The target is a volume per atom of 10.396 Å³ for SiC (zinc blende), with a tolerance of 0.010 Å³. The setting varied is strain along [110] under uniaxial stress. Each run is a PET-OMat-S calculation in UPET. The settings that can be computed are -2, -1, 0, +1 and +2 %.

The search starts at -2 %. The result there is 10.325 Å³. The value so far is too low. It is known that stretching a crystal usually gives it more volume. The next setting is therefore -1 %. It gives 10.400 Å³. The search ends here, after two runs. The result is within the tolerance. By interpolation, exactly 10.396 Å³ corresponds to about -1.05 %.